# Picking out one of the crystals of space group R-3m that contain chlorine by its density

The task here is to pick out, from 11 crystals of space group R-3m that contain chlorine, one with a density of 5.21 g/cm³ to within 0.08 g/cm³. The density is calculated one crystal after another, using PBEsol in VASP.

Known mean atomic mass for all candidates:

```
candidate    mean atomic mass (u)
BaSrCl2F2                    55.6
Ba10Br4N5Cl                  89.9
K4BiAsCl12                   48.1
K5BrCl4                      41.7
Ca2PCl                       36.6
CsCoCl3                      59.6
Cs2NaGaCl6                   57.1
Ba2AsCl                      96.3
Mg2NCl                       24.5
CsNiCl3                      59.6
K4TaAlCl12                   43.9
```

Among crystals of space group R-3m that contain chlorine, a higher mean atomic mass has mostly gone with a higher density in earlier results, so the search uses that as a guide. The first run is for CsNiCl3: 4.01 g/cm³. Too low. Going to a higher mean atomic mass, I picked Ba10Br4N5Cl (89.9 u), which gives 5.25 g/cm³. That is the one. Finished after two runs.